Goal: find the strain along [11-20] under uniaxial stress at which AlInSbAs (P3m1) has a volume per atom of 28.52 Å³ within 0.01 Å³, using PET-OMat-S+D3(BJ) calculations in UPET. At settings other than -0.5, 0, +0.5 and +1 %, no runs can be done.

At 0 %, the first run gives 28.58 Å³. The value so far is too high. Since stretching a crystal usually gives it more volume, the next run moves to -0.5 %, which gives 28.52 Å³. This falls within the tolerance, so the search for 28.52 Å³ ends with two runs.